Adjusting biaxial strain in the (10-10) plane to bring Cs2Zn2Br3Cl3 (P-6m2) to a target minimum direct gap

For Cs2Zn2Br3Cl3 (P-6m2) I look for the biaxial strain in the (10-10) plane that brings the minimum direct gap to 5.44 eV, give or take 0.01 eV, using PBE0@PBE in GPAW. The geometries come from an earlier relaxation with PBE. My calculations are restricted to -1.2, 0, +1.2 and +2.4 %, so the answer has to come from those runs.

Run 1, at +2.4 %, gives 5.36 eV.

My first run was at one end of the range of settings, and its value came out too low. That leaves only settings on one side, so I ran 0 % next. It gives 5.51 eV.

The linear estimate from the last two runs is about +1.1 %. Nearest setting available: +1.2 %. Result: 5.44 eV.

That is within the tolerance, so I stop here after three runs.